Goal: find the pressure at which CdFe4PbB4 (Cmmm) has a mean nearest-neighbour distance of 2.099 Å within 0.004 Å, using PBE calculations in VASP 6.6.1. Runs are possible only at 0, 4, 8 and 16 GPa.

With 16 GPa as the starting point, the value is 2.051 Å. So far the result is too low. Because pressure usually brings the atoms closer together, the search turns to 8 GPa. The run there gives 2.074 Å. From the last two results, a straight line suggests roughly -0.7 GPa. The nearest choice is 0 GPa, which gives 2.108 Å. With the target between the values at 0 GPa and 8 GPa, the next run at 4 GPa gives 2.089 Å. Closest to the target of 2.099 Å is 0 GPa, at 2.108 Å, but it still lies outside the tolerance, as does the other neighbouring setting. The two settings, 0 GPa and 4 GPa, bracket the target. A straight line between their results meets it at about 1.9 GPa.